At which pressure does SrCaPI (Pmm2) reach a mean nearest-neighbour distance of 2.73 Å, within 0.01 Å? This is determined by calculations with PBE+D3(BJ) in CP2K. The data set contains runs at 0, 1.5, 3 and 4.5 GPa and at no other settings.

At 0 GPa, the first calculation yields 2.86 Å. Value so far: too high. Physically, pressure usually brings the atoms closer together. The search therefore moves to 1.5 GPa, with the result 2.81 Å. A linear estimate based on the last two runs gives 3.9 GPa. The closest available setting is 4.5 GPa. It yields 2.74 Å. The result matches 2.73 Å within the tolerance. The search ends after three runs.